### The pressure at which ZnCu (CsCl type) reaches a target shear modulus

We look for the pressure at which the shear modulus of ZnCu (CsCl type) reaches 47 GPa within 1 GPa, and answer this with PBEsol calculations in Quantum ESPRESSO. Calculations are possible at 0, 2.5, 5 and 10 GPa and at no intermediate or further settings.

At 0 GPa, the first run yields 39 GPa. A first result below the target at the outermost setting leaves only one direction open. The search therefore turns to 2.5 GPa and finds 42 GPa. A straight line through the last two runs reaches the target at about 6.7 GPa. The nearest available setting is 5 GPa, and it gives 44 GPa. Drawing a straight line through the last two results, we expect the target at about 8.8 GPa. The nearest setting, 10 GPa, yields 49 GPa. The search ends without a match. Between 5 GPa and 10 GPa the results pass 47 GPa, but neither is close enough. The best of them is 10 GPa, which gives 49 GPa. Interpolating linearly between the two results gives roughly 8.0 GPa for the target.